# Setting the mean nearest-neighbour distance of Zn5TeSeS3 (Imm2) through the choice of biaxial strain in the (001) plane

At which biaxial strain in the (001) plane does the mean nearest-neighbour distance of Zn5TeSeS3 (Imm2) come to 2.4051 Å, within 0.0006 Å? This is determined with Stillinger-Weber in LAMMPS 22 Jul 2025. Runs exist for -1.5, -1, -0.5 and 0 % and for no other setting.

A first run at 0 % gives 2.4134 Å.

As stretching a crystal usually moves its atoms apart and the result so far is too high, the search moves to -0.5 %, giving 2.4102 Å.

A linear estimate from the last two runs puts the target at about -1.30 %. The nearest setting available is -1.5 %, which gives 2.4040 Å.

Since the target falls between the results at -1.5 % and -0.5 %, we run at -1 %, which lies between them, and obtain 2.4071 Å.

No setting meets the tolerance. The target 2.4051 Å lies between the results for the neighbouring settings -1.5 % and -1 %, and neither is close enough. The closest is -1.5 %, with 2.4040 Å. Linear interpolation reaches the target at about -1.32 %.

Below, each run is listed in the order in which it was carried out.

| strain (%) | mean nearest-neighbour distance (Å) |
|---|---|
| 0 | 2.4134 |
| -0.5 | 2.4102 |
| -1.5 | 2.4040 |
| -1 | 2.4071 |